One candidate at a time, the minimum direct gap of 14 crystals of four elements is calculated with LAK in VASP until one comes to 1.96 eV, within 0.10 eV. Before these calculations, all structures were relaxed with PBE. For all candidates, the mean atomic mass is known beforehand:

| candidate | mean atomic mass (u) |
|---|---|
| GaIn4As3P2 (R3m) | 81.6 |
| Ba3HfTi2O9 (P4mm) | 55.3 |
| Ca2ZrSnO6 (Amm2) | 38.6 |
| Mg2Zn5CdS8 (R3m) | 46.5 |
| Ge2Sn4Te5Se (P3m1) | 111.4 |
| MgZn3HgSe5 (R3m) | 81.6 |
| ScInCu2O4 (P2/m) | 43.9 |
| Ba2CaTi3O9 (Amm2) | 40.2 |
| Ti3SnPb2O9 (P4/mmm) | 54.7 |
| Cd3TeSeS (Imm2) | 96.0 |
| Ba2CaHf3O9 (Amm2) | 66.3 |
| Mg3ZnSe2S2 (I4/mmm) | 45.0 |
| YScAl2N4 (Pmm2) | 30.5 |
| Zn3AlInO6 (R3m) | 39.4 |

The choice follows a trend seen in earlier results for crystals of four elements: where the mean atomic mass is higher, the minimum direct gap is mostly smaller. For ScInCu2O4, the first candidate, the minimum direct gap comes out as 1.74 eV. Since the value is below the target, a candidate with a lower mean atomic mass follows: Zn3AlInO6, at 39.4 u. Result: 1.94 eV. This is the crystal that was looked for, after two runs.